Identifying a crystal with a specified formation energy among crystals that contain manganese

The aim was to find which of 11 crystals that contain manganese has a formation energy of -0.44 eV/atom, within 0.03 eV/atom. Candidates were calculated one after another using PBEsol in Quantum ESPRESSO. The following table reports, for each candidate, the mean nearest-neighbour distance obtained in earlier calculations.

| candidate | structure | mean nearest-neighbour distance (Å) |
|---|---|---|
| TiMnO3 | R3c | 1.909 |
| V4Mn4N | Imm2 | 2.026 |
| MnCuSb | I-4m2 | 2.588 |
| LaMn2Si2 | I4/mmm | 2.507 |
| Mn3N | P-6m2 | 2.051 |
| Mn3FeNi12 | Im-3m | 2.469 |
| Mn3Fe4Co | C2/m | 2.406 |
| MnHgSeS | P3m1 | 2.445 |
| MnPtGe | P4_2/mmc | 2.565 |
| MnNi2Pt | Cmmm | 2.570 |
| Mn3Ga2Co3N2 | Pmmm | 1.995 |

The search is guided by a trend seen in earlier results for crystals that contain manganese. In these, a larger mean nearest-neighbour distance is mostly accompanied by a higher formation energy.

TiMnO3 was calculated first and gave a formation energy of -2.45 eV/atom. With the result below the target, we turned to MnCuSb, whose mean nearest-neighbour distance of 2.588 Å is larger. It yielded 0.14 eV/atom. The last two results define a straight line that reaches the target at a mean nearest-neighbour distance of about 2.436 Å. The nearest remaining candidate, MnHgSeS with 2.445 Å, gave -0.23 eV/atom. A linear estimate from the last two results places the target near a mean nearest-neighbour distance of 2.364 Å. The closest remaining candidate is Mn3Fe4Co (2.406 Å), which gave 0.07 eV/atom. For Mn3Fe4Co, the result went in the wrong direction. The mean nearest-neighbour distance alone therefore does not settle the outcome. Since the value was above the target, we chose a crystal with a smaller mean nearest-neighbour distance. The choice was Mn3N, at 2.051 Å, which gave -0.42 eV/atom. The search ended with Mn3N, which gave -0.42 eV/atom and met the target of -0.44 eV/atom.